Calculations with PBEsol in VASP 6.6.1 determine at which biaxial strain in the (110) plane the volume per atom of BaNa2BrN (P4/mmm) reaches 25.90 Å³, to within 0.06 Å³. The accessible settings are limited to 0, +1, +2 and +3 %.

Starting at 0 %, the value is 24.67 Å³. It is known that stretching a crystal usually gives it more volume. The value so far is too low, so the search continues with +1 %, which yields 25.07 Å³. By a linear estimate the target lies at about +3.1 %. The run at +3 %, the nearest setting, gives 25.87 Å³. That result meets the target of 25.90 Å³ within the tolerance. The search stops after three runs.